Finding the thickness of a film with (001) faces that gives VNi2 (Immm) its wanted density of states near the Fermi level

This search targets a density of states near the Fermi level of 1.080 states/eV per atom, within 0.040 states/eV per atom, for VNi2 (Immm). The variable is the thickness of a film with (001) faces, and PBE calculations in FLEUR supply each value. The crystal structures rest on a relaxation with PBEsol, carried out before the present calculations. We restrict the runs to 3.8, 7.5, 11.3 and 15 Å, and no intermediate settings are computed.

Starting at 11.3 Å, we find 1.199 states/eV per atom. The first value is too high, but the way down is not yet clear. A run at 3.8 Å gives 1.979 states/eV per atom.

The step takes us away from the target, so the next run goes the opposite way, to 15 Å, and yields 1.086 states/eV per atom. With 1.086 states/eV per atom at 15 Å, the search reaches its target of 1.080 states/eV per atom after three runs.